We search 12 crystals that contain indium for a formation energy of -0.745 eV/atom, allowing a deviation of 0.070 eV/atom. The calculations, one candidate at a time, use PBEsol in GPAW.

For each candidate we already know the mean atomic mass, as listed below.

| candidate | mean atomic mass (u) |
|---|---|
| Al3Ga2InTe6 (Cm) | 91.7 |
| InNi (P6/mmm) | 86.8 |
| In2CuS4 (spinel) | 60.2 |
| NbIn2SbO8 (P2) | 47.7 |
| In4Cu3Sn (P4mm) | 96.1 |
| GaInSb2 (R3m) | 107.0 |
| Sr2TaInO6 (Fm-3m) | 56.7 |
| Al2In4Sb3As3 (C2) | 91.9 |
| Al5InSb4As2 (P3m1) | 73.9 |
| InSe (I4/mcm) | 96.9 |
| In4TeSeS2 (Pm) | 91.2 |
| InTlS2 (P6_3/mmc) | 95.8 |

For crystals that contain indium, earlier results suggest that a higher mean atomic mass mostly goes with a higher formation energy. This trend helps us decide which candidate to try next.

1. We begin the search with In4Cu3Sn, obtaining a formation energy of 0.075 eV/atom.
2. Since we are above the target, the next candidate should have a lower mean atomic mass. We choose Al5InSb4As2, whose mean atomic mass is 73.9 u, and get -0.178 eV/atom.
3. Too high. A crystal with a lower mean atomic mass should bring us closer, so we try In2CuS4 with 60.2 u, which gives -0.466 eV/atom.
4. The result lies above the target. Following the rule of thumb, we pick a crystal whose mean atomic mass is lower, namely Sr2TaInO6 (56.7 u), and obtain -2.711 eV/atom.

No untried candidate has a mean atomic mass between 56.7 u and 60.2 u, which is the range that the results so far and the guiding rule point to for the crystal we are after. The search for a crystal meeting the target of -0.745 eV/atom therefore finishes after four runs without a match, and the best result remains that of In2CuS4, at -0.466 eV/atom.